Searching crystals of space group R3m for a set minimum direct gap

The task was to find, among 11 crystals of space group R3m, one whose minimum direct gap was 0.7 eV within 0.1 eV. Candidates were calculated one at a time with MS2 in GPAW. Structural relaxation had been done separately, with PBE+D3(BJ). The table gives the mean atomic mass of each candidate, known in advance.

| candidate | mean atomic mass (u) |
|---|---|
| GaTe | 98.7 |
| Al2SeS | 41.2 |
| InSe | 96.9 |
| BiSbS3 | 85.4 |
| WSeS | 98.3 |
| WS2 | 82.7 |
| MoSeS | 69.0 |
| GaSe | 74.3 |
| GaS | 50.9 |
| InSbTe2S | 104.8 |
| MoTeSe | 100.8 |

In earlier results for crystals of space group R3m, the minimum direct gap was mostly smaller when the mean atomic mass was higher. The candidates were chosen with this in mind. The search began with GaS, at 2.1 eV. Since the result was too high, we chose InSe, with a higher mean atomic mass of 96.9 u. It gave 0.7 eV. That matched the target of 0.7 eV, so the search stopped after two runs.